### Screening crystals that contain tungsten for a target density of states near the Fermi level

The task is to pick out, among 12 crystals that contain tungsten, one with a density of states near the Fermi level of 0.32 states/eV per atom, within 0.03 states/eV per atom. Each candidate is calculated in turn with optB88-vdW in VASP.

The mean atomic mass of all candidates is already available and is shown below.

```
candidate   structure  mean atomic mass (u)
V2W2CN3          Pmm2                  65.4
IrW              Pmma                 188.0
TaVW2            Pmmm                 149.9
TaNbW2        Heusler                 160.4
HfW2Si3Ge3       I4mm                  94.3
ReW7             C2/m                 184.1
WSi2           I4/mmm                  80.0
W2Mo           I4/mmm                 154.5
TiTaW2           P4mm                 149.1
WMo         CsCl type                 139.9
Ta3W3N4          P4mm                 115.0
WSi2C3           P3m1                  46.0
```

The choice is guided by a trend seen in earlier results for crystals that contain tungsten: those with a higher mean atomic mass mostly have a higher density of states near the Fermi level as well.

1. The calculation begins with TiTaW2 and returns 1.16 states/eV per atom.
2. Being too high, the result points towards a lower mean atomic mass, so V2W2CN3 is tried next. Its mean atomic mass is 65.4 u, and it yields 0.31 states/eV per atom.

That is within the tolerance, so this crystal is the one the search was looking for, found after two runs.